Question: which of 11 films with (0001) faces has a surface energy of 1.963 J/m², within 0.070 J/m²? The surface energy is calculated for one candidate at a time with PET-OMat-S in UPET.

Mean nearest-neighbour distance of each candidate, from earlier calculations:

| candidate | crystal structure | film | mean nearest-neighbour distance (Å) |
|---|---|---|---|
| VAlO3(0001) | R-3 | 13.6 Å | 1.907 |
| Ga2O3(0001) | R-3c | 9.0 Å | 1.900 |
| Ge3N4(0001) | P6_3/m | 7.7 Å | 1.810 |
| CoNi2(0001) | CdI2 type | 6.0 Å | 2.452 |
| NbSi2(0001) | P6_222 | 10.9 Å | 2.570 |
| Te(0001) | P3_121 | 17.9 Å | 2.874 |
| K3P(0001) | P6_3/mmc | 15.2 Å | 3.358 |
| CrW4(0001) | R-3m | 9.0 Å | 2.579 |
| Cu3AuO2(0001) | R-3m | 8.7 Å | 1.903 |
| Sr3GaN3(0001) | P6_3/m | 5.4 Å | 2.214 |
| Rb3As(0001) | P6_3/mmc | 10.9 Å | 3.635 |

Earlier results for films with (0001) faces show that a larger mean nearest-neighbour distance mostly goes with a lower surface energy. This guides the choice of the next candidate.

For VAlO3(0001), calculated first, the result is 1.358 J/m². Since the value is below the target, Ge3N4(0001) follows, with its smaller mean nearest-neighbour distance of 1.810 Å. It gives 1.953 J/m². This crystal is the one sought. Search complete.